Among 14 crystals that contain hydrogen, we look for a maximum zone-centre phonon frequency without LO shift of 1073.2 cm⁻¹ within 100.0 cm⁻¹, computing each candidate with PBEsol in VASP.

For each candidate, the mean nearest-neighbour distance is known from earlier calculations. The table lists these values.

<table>
<tr><th>candidate</th><th>structure</th><th>mean nearest-neighbour distance (Å)</th></tr>
<tr><td>Li4AsH</td><td>I4_1/a</td><td>1.9719</td></tr>
<tr><td>HgH2</td><td>rutile</td><td>1.6775</td></tr>
<tr><td>LuH3O3</td><td>P6_3</td><td>1.1719</td></tr>
<tr><td>Ag2PdH4</td><td>I4/mmm</td><td>1.8464</td></tr>
<tr><td>RbH</td><td>rock salt</td><td>2.9636</td></tr>
<tr><td>LiSrH3</td><td>cubic perovskite</td><td>2.0328</td></tr>
<tr><td>InH2F</td><td>P4/mmm</td><td>1.9468</td></tr>
<tr><td>LiAlH4</td><td>P-43m</td><td>1.6645</td></tr>
<tr><td>AgHS</td><td>Pmc2_1</td><td>1.7319</td></tr>
<tr><td>SrAlSiH</td><td>P3m1</td><td>2.1160</td></tr>
<tr><td>Cs2LiAlH6</td><td>Fm-3m</td><td>2.0898</td></tr>
<tr><td>CaScSiH</td><td>P-6m2</td><td>2.3575</td></tr>
<tr><td>ZnAgH2</td><td>P4/mmm</td><td>1.8943</td></tr>
<tr><td>YScH6O6</td><td>P-6</td><td>1.1690</td></tr>
</table>

Among crystals that contain hydrogen, a larger mean nearest-neighbour distance has mostly gone together with a lower maximum zone-centre phonon frequency without LO shift in earlier results, and the search makes use of this. The search opens with Ag2PdH4. Its maximum zone-centre phonon frequency without LO shift is 1657.1 cm⁻¹. Too high. Next comes Cs2LiAlH6, with a larger mean nearest-neighbour distance of 2.0898 Å. We obtain 1339.1 cm⁻¹. The last two results define a line that meets the target at a mean nearest-neighbour distance of roughly 2.2933 Å. We choose CaScSiH, with 2.3575 Å, and get 1114.4 cm⁻¹. The value meets the target of 1073.2 cm⁻¹ within the tolerance, so this crystal is the one we want.